# Finding the strain along [001] under uniaxial stress at which Ga2O3 (C2/m) reaches the wanted uniaxial stress

Using PBEsol in VASP 6.6.1, we search for the strain along [001] under uniaxial stress at which the uniaxial stress of Ga2O3 (C2/m) equals -2.611 GPa within 0.500 GPa. Only the settings -2.4, -1.2, +1.2 and +2.4 % are available for runs.

Run 1 at +1.2 % gives 2.574 GPa. So far the result is too high, and more stretching needs more tensile stress. The search therefore moves to -2.4 %, giving -5.182 GPa. A linear estimate from the last two runs puts the target near -1.2 %. We run at -1.2 %, the closest available setting, and get -2.566 GPa. The result meets the target of -2.611 GPa within tolerance, and the search is complete.